## A target Young's modulus sought across crystals of three elements

This entry documents a search among 13 crystals of three elements for a Young's modulus of 278.0 GPa (tolerance 8.0 GPa), evaluating candidates individually with GFN1-xTB in tblite 0.8.0.

Earlier calculations give the following values of volume per atom for the candidates.

```
candidate	volume per atom (Å³)
Si5PbC6 (P3m1)	12.2
B4SbP3 (P-43m)	13.1
AlIn3P4 (P3m1)	25.2
Al3Ga4As7 (P1)	23.0
AlInP2 (Cm)	23.7
In2AsP (C2)	27.3
Al5As2P3 (I-4m2)	21.5
Co3PdSi4 (R3)	12.3
Si3Ge4Sn3 (Cm)	25.9
AlGa2P3 (I-4m2)	22.1
TaW3S8 (P-6m2)	17.0
Ga4SbAs3 (P6_3mc)	25.3
Si3Ge3Sn2 (Pm)	25.1
```

In earlier results for crystals of three elements, the Young's modulus was mostly lower when the volume per atom was larger. This tendency is used to select among the candidates.

The first candidate is Si3Ge3Sn2, with a Young's modulus of 77.1 GPa.

Too low, so the search moves to a smaller volume per atom. Si5PbC6, with 12.2 Å³, gives 289.4 GPa.

A linear estimate from the last two results places the target near a volume per atom of 12.9 Å³. The closest remaining candidate is B4SbP3, at 13.1 Å³, which yields 273.6 GPa.

The search therefore ends with this crystal, having required three runs in total.